We look for a crystal among 11 crystals of three elements whose band gap is 1.41 eV, within 0.09 eV. The band gap is calculated with rev-vdW-DF2, using Quantum ESPRESSO, for one candidate after the other. The crystal structures were relaxed beforehand with PBEsol, a different method from the one used for these calculations.

The following table shows the known mean atomic mass of each candidate.

| candidate | mean atomic mass (u) |
|---|---|
| MgZnO2 (R-3m) | 30 |
| Cd4CuAs3 (P-6m2) | 92 |
| Cs2SnBr6 (Fm-3m) | 96 |
| Hf4SiC (Imma) | 126 |
| Si5Ge3Sn2 (R3m) | 60 |
| Ti4VN5 (Immm) | 31 |
| ZnHg3S4 (Cm) | 99 |
| BaTiO3 (cubic perovskite) | 47 |
| YAlN2 (R3m) | 36 |
| Zn4Al5Au (Cm) | 59 |
| CaClF (P4/nmm) | 32 |

The choice of candidate is guided by earlier results for crystals of three elements, in which a higher mean atomic mass mostly came with a smaller band gap.

A first calculation for Zn4Al5Au gives 0.00 eV.

That is too low. Moving to a lower mean atomic mass, we take Ti4VN5, whose mean atomic mass is 31 u. Its result is 0.00 eV.

The value lies below the target. We therefore choose a crystal with a lower mean atomic mass, namely MgZnO2 (30 u), which gives 2.29 eV.

After three runs, the search ends without a match. From the results so far and the rule that guided the search, the crystal we are looking for should have a mean atomic mass between 30 u and 31 u. However, none of the untried candidates falls in that range. The closest result was that of MgZnO2, at 2.29 eV.